Crystals of three elements with a desired maximum zone-centre phonon frequency without LO shift

Which of 8 crystals of three elements has a maximum zone-centre phonon frequency without LO shift of 562.9 cm⁻¹, within 20.0 cm⁻¹? We calculate the maximum zone-centre phonon frequency without LO shift one candidate at a time with PET-OMat-S in UPET.

Each candidate's bulk modulus, taken from earlier calculations, is listed in the table.

```
candidate	structure	bulk modulus (GPa)
Si3Sn3P8	P-6	49
Mn3Rh3Sn2	P4mm	96
Mn3SO6	R3	131
Sn4Te3Se	P4/mmm	39
Nb2AsP	Imm2	172
TiSiC2	Pm	176
CaLi9Co2	P6/mmm	20
Cu2AgN	P4/mmm	96
```

Among crystals of three elements, a higher bulk modulus has mostly gone with a higher maximum zone-centre phonon frequency without LO shift in earlier results, and this guides the search. The calculation begins with Mn3Rh3Sn2 and yields 228.8 cm⁻¹. Too low. A higher bulk modulus is needed, so Nb2AsP (bulk modulus 172 GPa) is calculated, giving 357.9 cm⁻¹. Since the value lies below the target, we turn to TiSiC2, whose bulk modulus is higher at 176 GPa. It gives 785.3 cm⁻¹. The search ends without a match. The results so far and the guiding rule place the wanted bulk modulus between 172 GPa and 176 GPa, but no untried candidate falls in this interval. The closest result is that of Nb2AsP, at 357.9 cm⁻¹.